Finding the share of Ge replaced by Si at which BaAlGeH (P3m1) reaches a target entropy at 298 K

At which share of Ge replaced by Si does the entropy at 298 K of BaAlGeH (P3m1) come to 24.49 J/(K·mol of atoms), within 0.20 J/(K·mol of atoms)? This was determined from PET-OMAD-S calculations in UPET. Within this study, runs can be made at 0, 33.3, 66.7 and 100 % and at no other setting.

We started at 66.7 %, which gives 25.64 J/(K·mol of atoms). To establish a direction after this too-high value, we calculated at 33.3 %, obtaining 26.75 J/(K·mol of atoms). On the other side, at 100 %, the next calculation gives 24.56 J/(K·mol of atoms), the previous step having gone the wrong way. No further settings were tried, as this value falls within the tolerance. The search thus required three runs.